# Finding the pressure that gives ZrHfO4 (P-4m2) its wanted lattice parameter a

The task: find the pressure that gives ZrHfO4 (P-4m2) a lattice parameter a of 3.594 Å, within 0.001 Å. We use PET-OMat-S in UPET 0.3.1. The available runs use 0, 2, 4 and 6 GPa, and nothing lies in between.

A first run at 0 GPa returns 3.605 Å. At this point the value is too high. The next run uses 4 GPa, because pressure usually shortens the lattice parameters, and it gives 3.585 Å. A straight line through the last two runs reaches the target at about 2.2 GPa. The nearest available setting is 2 GPa, and it gives 3.595 Å. This lies within the tolerance, so the search stops after three runs.